At which biaxial strain in the (0001) plane does the mean nearest-neighbour distance of Si3Ge3N8 (P-6) reach 1.791 Å, within 0.002 Å? Calculations with PET-OMAD-S in UPET answer the question. Calculations are available only at -1.5, 0, +1.5 and +3 %.

The search begins at +1.5 %, which gives 1.779 Å. The value found up to this point is too low. Stretching a crystal usually moves its atoms apart, so the search moves to +3 %, where the result is 1.792 Å. The target is reached within the tolerance, and the search finishes here. To hit exactly 1.791 Å, interpolation between the runs suggests a setting of about +2.88 %.